Target: a minimum direct gap of 5.857 eV, within 0.200 eV, among 12 crystals that contain aluminium. Each candidate is calculated separately with G0W0@PBE in VASP 6.6.1. Lattice parameters and atomic positions come from an earlier relaxation with PBE.

For all candidates the mean atomic mass is available in advance, as listed below.

```
candidate    structure  mean atomic mass (u)
YScAl2O6         P-3m1                    28
Y3AlO6              R3                    39
Al2InN3          P-3m1                    35
AlGaIn2AsP3       Pmm2                    62
Al4As3P            R3m                    45
Sc2AlInN4         P2/m                    36
LaAl3O6             R3                    32
YAlN2             P3m1                    36
Sr2AlSbO6        Fm-3m                    42
Ga3AlAs4         P-4m2                    67
LaAlO3            Imma                    43
ScAlBi2O6        P-6m2                    59
```

Earlier results for crystals that contain aluminium show that those with a higher mean atomic mass mostly have a smaller minimum direct gap. This guides the choice of candidates. Starting with Sc2AlInN4 gives 2.728 eV. Too low. Moving to a lower mean atomic mass, YScAl2O6 (28 u) is calculated next and gives 5.937 eV. YScAl2O6 meets the target with 5.937 eV, after two runs.